**Locating the biaxial strain in the (0001) plane that yields a desired volume per atom for WMoSe4 (P-6m2)**

The aim is a volume per atom of 19.44 Å³ (tolerance 0.06 Å³) for WMoSe4 (P-6m2), to be reached by varying the biaxial strain in the (0001) plane. Calculations use PBE+D3(BJ) in VASP 6.6.1. No setting other than -1.2, 0, +1.2 and +2.4 % can be sampled.

We start at +1.2 % and obtain 20.19 Å³. 0 % is chosen next because the value is too high and stretching a crystal usually gives it more volume. This run gives 19.80 Å³. A linear estimate from the last two points places the target near -1.1 %. We run the closest setting, -1.2 %, and obtain 19.43 Å³. No further adjustment is required, as this result meets the tolerance.